Among 10 crystals of space group Imm2 that contain phosphorus, one with a Young's modulus of 115.4 GPa to within 8.0 GPa is sought. Each candidate in turn is calculated with PBE in VASP 6.6.1.

From earlier calculations, the volumes per atom of the candidates are as follows.

```
candidate	volume per atom (Å³)
TaNbP2	16.0
Ga3SbP2	23.6
Al5SbAs3P	24.2
Al5P4N	18.4
Al2GaAsP2	21.7
TiMoP2	14.8
Nb2AsP	16.8
AlGa2AsP2	21.7
In5AsP4	27.0
Al2B3PN4	8.9
```

The choice of candidates rests on earlier results for crystals of space group Imm2 that contain phosphorus: in these, a larger volume per atom usually comes with a lower Young's modulus.

1. Nb2AsP is taken first, with a result of 253.5 GPa.
2. To bring the value down, a crystal with a larger volume per atom is needed. Ga3SbP2, with 23.6 Å³, gives 102.8 GPa.
3. The value falls short of the target, so the search moves to a smaller volume per atom, taking Al2GaAsP2 (21.7 Å³). Its result is 113.5 GPa.

With this result the search is complete after three runs, and this crystal is the one sought.